One of 13 crystals that contain antimony is to be identified whose Young's modulus comes to 52.6 GPa, within 2.0 GPa. The candidates are calculated in turn with SevenNet-0 in SevenNet. The volume per atom of each candidate is known from earlier calculations and is listed in the following table.

<table>
<tr><th>candidate</th><th>structure</th><th>volume per atom (Å³)</th></tr>
<tr><td>Al2SbAs</td><td>P-4m2</td><td>26.549</td></tr>
<tr><td>In3SbAs2</td><td>P3m1</td><td>31.906</td></tr>
<tr><td>Al3In3Sb2As3P</td><td>P31m</td><td>28.034</td></tr>
<tr><td>CdSiSbN</td><td>P3m1</td><td>20.999</td></tr>
<tr><td>Al2Ga3Sb2As3</td><td>I-4m2</td><td>26.073</td></tr>
<tr><td>In2SbP</td><td>R3m</td><td>31.383</td></tr>
<tr><td>Sr2Ca2Sb2O</td><td>Imm2</td><td>28.566</td></tr>
<tr><td>Al5Ga3SbP7</td><td>Cm</td><td>21.722</td></tr>
<tr><td>TaBi2SbO8</td><td>Cm</td><td>14.160</td></tr>
<tr><td>In5Sb2As3</td><td>Imm2</td><td>32.255</td></tr>
<tr><td>Cd2SbBr</td><td>P3m1</td><td>36.190</td></tr>
<tr><td>TiCrCo2Sb2</td><td>R3m</td><td>17.053</td></tr>
<tr><td>Al4SbPN2</td><td>P3m1</td><td>15.884</td></tr>
</table>

Earlier results for crystals that contain antimony show that those with a larger volume per atom mostly have a lower Young's modulus. This guides the choice of the next candidate.

Starting with In5Sb2As3, one obtains 36.4 GPa. The result falls short of the target. The next candidate is therefore Sr2Ca2Sb2O, whose volume per atom is smaller at 28.566 Å³. Its result is 42.7 GPa. A straight line through the last two results places the target at a volume per atom of about 22.769 Å³. Of the remaining candidates, Al5Ga3SbP7 comes nearest (21.722 Å³), and it gives 82.2 GPa. The last two results, connected by a straight line, point to a volume per atom of about 26.851 Å³. The next candidate is therefore Al2SbAs, whose volume per atom of 26.549 Å³ is closest. Its result is 58.0 GPa. A straight line through the two latest results reaches the target at a volume per atom near 27.626 Å³. With 28.034 Å³, Al3In3Sb2As3P is the nearest remaining candidate and gives 51.8 GPa. Since this crystal matches the target of 52.6 GPa, the search concludes with it.